# Screening of chlorine-doped crystals for a chosen change in volume per atom

We seek, among 10 chlorine-doped crystals, a crystal whose change in volume per atom equals 1.1 % to within 0.2 %. Each candidate is computed in turn with MACE-MPA-0+D3(BJ) in MACE.

Previously calculated values of the distance to the site's neighbours for all candidates are collected in the table that follows.

| candidate | crystal structure | defect | mean distance to neighbours (Å) |
|---|---|---|---|
| ZrHfTi2O8 | Cmm2 | Cl-doped, cell of 24 atoms | 2.485 |
| SbSBr | Pnma | Cl-doped, cell of 24 atoms | 2.787 |
| WMoSe2S2 | P-6m2 | Cl-doped, cell of 24 atoms | 2.531 |
| ZrHf3Se3S5 | Pm | Cl-doped, cell of 24 atoms | 2.643 |
| CsRbIBr | P4/mmm | Cl-doped, cell of 32 atoms | 3.564 |
| W4Se5S3 | P3m1 | Cl-doped, cell of 36 atoms | 2.500 |
| HfSe2 | CdI2 type | Cl-doped, cell of 27 atoms | 2.683 |
| ZrO2 | I4_1/amd | Cl-doped, cell of 30 atoms | 2.552 |
| PtO2 | CdI2 type | Cl-doped, cell of 27 atoms | 2.316 |
| SnO2 | P4_2/mnm | Cl-doped, cell of 24 atoms | 2.459 |

For chlorine-doped crystals, earlier results show that a larger distance to the site's neighbours mostly goes with a smaller change in volume per atom. This trend guides the choice of the next candidate. For Cl-doped SnO2, the first candidate, the calculated change in volume per atom is 5.5 %. Next is Cl-doped HfSe2, whose distance to the site's neighbours of 2.683 Å is larger. Its result is 0.1 %. Linear estimation from the latest pair suggests a distance to the site's neighbours near 2.642 Å, so Cl-doped ZrHf3Se3S5 (2.643 Å) is next, yielding 0.8 %. Since the value is too low, Cl-doped WMoSe2S2 is tried next, having a smaller distance to the site's neighbours of 2.531 Å. It yields 1.5 %. Next comes Cl-doped ZrO2, whose distance to the site's neighbours of 2.552 Å is closest to the linear estimate of 2.595 Å. Its result is 1.5 %. The search concluded without a match. Based on the results obtained and the rule guiding the selection, the desired crystal should have a distance to the site's neighbours between 2.552 Å and 2.643 Å, yet none of the remaining untried candidates falls within this range. The closest computed value, 0.8 %, was found for Cl-doped ZrHf3Se3S5.